## Screening crystals that contain gold by Debye temperature

We are looking for a crystal among 14 crystals that contain gold whose Debye temperature is 242.1 K, give or take 4.0 K. Each candidate is calculated separately with EAM in LAMMPS 22 Jul 2025. The table below lists the mean atomic mass of each candidate, which is already known.

| candidate | structure | mean atomic mass (u) |
|---|---|---|
| Ag3Au2Pt | C2 | 152 |
| Ni7Au | Fm-3m | 76 |
| AuPd | P4/mmm | 152 |
| NiAu7 | Fm-3m | 180 |
| AgAuPt2 | Pmm2 | 174 |
| CuAu7 | Fm-3m | 180 |
| Ni2Cu3Au3 | P2/m | 112 |
| FeNi2Au | R-3m | 93 |
| Fe2CoAu | Pmmm | 92 |
| ZrAu7Pt | Imm2 | 185 |
| FeAu3 | C2/m | 162 |
| AuPt3 | Cu3Au type | 196 |
| Cu2AgAu | P4/mmm | 108 |
| Cu7Au | Fm-3m | 80 |

We can use a trend from earlier results here. For crystals that contain gold, those with a higher mean atomic mass mostly have a lower Debye temperature.

Our first candidate, Ni2Cu3Au3, gives a Debye temperature of 211.1 K. Too low. We pick Cu7Au, whose mean atomic mass is lower at 80 u, and obtain 229.3 K. To bring the result up, we choose Ni7Au, whose mean atomic mass of 76 u is lower. Its result is 372.3 K. The search stops here with no hit. Judging from the results and the selection rule, the mean atomic mass of the wanted crystal should lie between 76 u and 80 u, and no candidate left on the list has a mean atomic mass in that window. For reference, the nearest value came from Cu7Au: 229.3 K.